This entry seeks the pressure at which Ru2BiAsO6 (R3) has a density of 8.225 g/cm³. A deviation of 0.030 g/cm³ is accepted. The runs use rev-vdW-DF2 in CP2K 2026.2. Only the settings 0, 3, 6 and 12 GPa are available for runs.

At 0 GPa the result is 8.020 g/cm³.

The result up to now is too low. The relevant fact is that pressure raises the density. This points toward 3 GPa. At 3 GPa the value is 8.210 g/cm³.

This lies within the tolerance, and the search ends.